At which pressure does the volume per atom of Na6CdSn2 (C2/m) reach 22.7 Å³, within 0.3 Å³? Calculations with PBEsol in GPAW answer this. Runs can only be done at 0, 2, 4 and 6 GPa. Nothing in between is available.

A first run at 0 GPa gives a value of 28.4 Å³. We know that pressure lowers the volume per atom. With the value so far too high, the next setting to try is 4 GPa. It gives 24.1 Å³.

The linear estimate from the last two runs puts the target near 5.3 GPa. We run at 6 GPa, the closest setting, and obtain 22.8 Å³. This meets the tolerance, which ends the search after three runs.